Among 14 crystals of space group P3m1, we look for one with a shear modulus within 2.00 GPa of 67.28 GPa. Calculations with SevenNet-0 in SevenNet are run for one candidate at a time. We begin from earlier calculations, which give the following volume per atom for the candidates.

| candidate | volume per atom (Å³) |
|---|---|
| AlWN2 | 11.63 |
| Al3CoNiRh | 12.49 |
| In2AsP | 27.84 |
| NiAg2Pt | 15.57 |
| TaFe8W3 | 12.35 |
| AlIn3C2O2 | 15.78 |
| ZrWC | 14.60 |
| Mg3TeSeS | 27.90 |
| Fe2Co5Ni3 | 10.50 |
| Co3Cu4Pt | 12.17 |
| KTiTlF6 | 16.69 |
| Zn5HgO6 | 13.25 |
| LuYO3 | 13.32 |
| TiWC | 12.97 |

Among crystals of space group P3m1, a larger volume per atom mostly goes with a lower shear modulus, according to earlier results. We use this to choose the next candidate. The first candidate is In2AsP, with a shear modulus of 23.27 GPa. Since the value is too low, we choose KTiTlF6, whose volume per atom is smaller, at 16.69 Å³. Its result is 8.07 GPa. This runs against the rule of thumb: KTiTlF6 takes us further from the target. Other factors besides the volume per atom play a part, so the search goes on. Since the value is too low, we choose AlWN2, whose volume per atom is smaller, at 11.63 Å³. Its result is 41.95 GPa. The value falls short of the target, which points to a crystal with a smaller volume per atom. Fe2Co5Ni3 has 10.50 Å³, and its calculation gives 66.52 GPa. No further crystals need to be checked, since this one is within the tolerance of the target.